## Strain along [110] under uniaxial stress required for a target transverse strain in YAl8Cu4 (I4/mmm)

The aim is to find the strain along [110] under uniaxial stress at which YAl8Cu4 (I4/mmm) has a transverse strain of −0.795 %, to within 0.080 %. Calculations were performed with PET-OMAD-S using UPET 0.3.1. Results exist for the settings -3, -1.5, +1.5 and +3 % only. Intermediate settings were not computed.

The run at −1.5 %, the first of the series, gives 0.406 %. As a crystal that is stretched in one direction usually shrinks across it, and the value obtained so far was too high, the search continued with +1.5 %. The result was −0.394 %. From the last two points, a linear estimate puts the target at roughly +3.0 %. The nearest setting is +3 %, where the result is −0.774 %. With this result the target of −0.795 % is met within the tolerance, and the search ends.